**Finding a crystal with a chosen effective hole mass among crystals that contain gallium**

Using PBE in VASP, we work through 13 crystals that contain gallium, one at a time, in search of an effective hole mass of 2.127 mₑ within 0.020 mₑ.

The table below collects the minimum direct gap of every candidate from earlier calculations.

```
candidate          minimum direct gap (eV)
Sc5GaN6 (P-6m2)                      1.388
AlGaAsP (Pmm2)                       1.493
AlGaIn2P4 (Pmm2)                     1.153
ScGa3In4N8 (Pm)                      0.476
GaBAs2 (P-4m2)                       0.627
AlGa4N5 (R3m)                        1.867
LaAl2GaO6 (R3)                       3.797
Al2GaIn2P5 (R3m)                     0.985
GaAuGeSe4 (I-4)                      0.557
LuAlGaN3 (Imm2)                      1.693
Ga2InP3 (Imm2)                       1.026
Al2Ga3As5 (I-4m2)                    0.725
Y2AlGaIn2N6 (Pm)                     1.369
```

For crystals that contain gallium, earlier results link a larger minimum direct gap to a mostly larger effective hole mass, and the search relies on this link. We calculate Y2AlGaIn2N6 first and obtain 0.711 mₑ. The result is too low. A larger minimum direct gap points to LaAl2GaO6, with 3.797 eV, and the calculation gives 2.140 mₑ. LaAl2GaO6 meets the target with 2.140 mₑ, after two runs.